Search over 12 crystals of space group F-43m that contain oxygen. Target minimum direct gap: 3.9 eV within 0.1 eV. Each candidate is a separate PBE calculation in SIESTA.

The following table gives the mean nearest-neighbour distance of each candidate. All values come from earlier calculations.

```
candidate,mean nearest-neighbour distance (Å)
SrCaZrHfO6,2.24
BaSrHfTiO6,2.18
CaTaNbO6,2.07
NaIO4,2.11
HfTiO4,1.84
Mg4SiSnO8,1.90
TiSiO4,1.67
Mg4SiGeO8,1.84
RbIO4,2.13
KIO4,2.12
TlIO4,2.13
Mg4HfSiO8,1.89
```

Among crystals of space group F-43m that contain oxygen, a larger mean nearest-neighbour distance mostly goes with a smaller minimum direct gap. This is known from earlier results. The search uses it to pick candidates. The first candidate is KIO4. Its minimum direct gap comes out as 1.7 eV. The value is too low, so the search moves to a smaller mean nearest-neighbour distance. TiSiO4 has 1.67 Å, and its result is 4.2 eV. That is too high. Next comes a crystal with a larger mean nearest-neighbour distance: HfTiO4, at 1.84 Å. It gives 4.0 eV. The target was 3.9 eV. This crystal meets it. No further candidates are needed.